**The density of Si3N4 (P31c) as a function of biaxial strain in the (0001) plane**

For Si3N4 (P31c), the density depends on the biaxial strain in the (0001) plane. We look for the setting that gives 3.13 g/cm³, within 0.01 g/cm³, using PBEsol in GPAW. Only a fixed set of settings can be run: 0, +1, +2 and +3 %.

The search begins at +1 %, and this run gives 3.09 g/cm³.

Here the result is too low. Since stretching a crystal usually lowers its density, we can tell where to look rather than guess. The next run uses 0 %, and it yields 3.13 g/cm³. The result lies within the tolerance, so no further runs are needed.